InAlSb2 (P-4m2): finding the share of Sb replaced by As that gives a chosen density

We seek the share of Sb replaced by As at which the density of InAlSb2 (P-4m2) comes to 4.796 g/cm³, within 0.010 g/cm³. Each run is a calculation with PET-OMat-S in UPET 0.3.1. Only the settings 0, 25, 50, 75 and 100 % can be computed.

We begin at 100 %. The result is 4.591 g/cm³.

With the first run at the edge of the range and its value too low, one side of the range is closed. The next run is at 50 %. Its value is 4.734 g/cm³.

By a linear estimate, the target lies at about 28 %. The closest setting we can use is 25 %, which gives 4.790 g/cm³.

With this result the target is met within the tolerance. In total the search took three runs.